# Determination of the volume per atom at which Pd (Pm-3m) attains a specified pressure

The aim is a pressure of 17.9 GPa (tolerance 1.0 GPa) for Pd (Pm-3m), to be reached by adjusting the volume per atom. All runs are carried out with VASP 6.6.1 at the r2SCAN level. Calculations are available only at the settings 15.735, 16.652, 17.346, 18.04 and 18.734 Å³.

The initial run is carried out at 17.346 Å³ and gives 0.5 GPa.

The current value being too low, the next setting is taken on the side indicated by the fact that a smaller volume means a higher pressure. At 15.735 Å³, 17.7 GPa is found.

Agreement with the target within the tolerance is reached, and the search is closed, two runs having been made.